Goal: find the strain along [100] under uniaxial stress at which the volume per atom of Sr2SnS4 (Ama2) reaches 27.25 Å³, within 0.02 Å³. Calculations with r2SCAN in VASP 6.6.1 answer this. We can run at -2, -1, 0, +1 and +2 %, nothing in between.

First run at 0 % gives 27.34 Å³. Stretching a crystal usually gives it more volume. With the current value too high, that points to −1 %, which gives 27.26 Å³. Target reached within the tolerance after two runs, so no further runs are needed.